### The effective electron mass of crystals of space group R3m and a search for a target value

The task is to find which of 11 crystals of space group R3m comes to an effective electron mass of 0.654 mₑ, allowing 0.030 mₑ. The candidates are calculated with PBEsol in GPAW 26.7.0, one at a time.

Earlier calculations give the minimum direct gap for every candidate, as shown in the following table.

| candidate | minimum direct gap (eV) |
|---|---|
| B2CS | 2.774 |
| TiCdP2 | 1.039 |
| TiSnPb2O6 | 2.653 |
| MgHgS2 | 0.757 |
| SnPbTeS | 0.994 |
| NaAsSe2 | 1.236 |
| KBrO3 | 3.378 |
| Cd5Te4Se | 0.366 |
| CdZnS2 | 1.260 |
| Cs3LuBr3Cl3 | 4.352 |
| InBN2 | 0.844 |

Among crystals of space group R3m, a larger minimum direct gap has mostly been found together with a larger effective electron mass in earlier results, so this helped decide which candidate to try next. The search starts with NaAsSe2, which gives 0.140 mₑ. The result lies below the target, so KBrO3 is tried next, as its minimum direct gap is larger (3.378 eV). It gives 0.636 mₑ. This is within the tolerance of the target, so this crystal is the one that was looked for.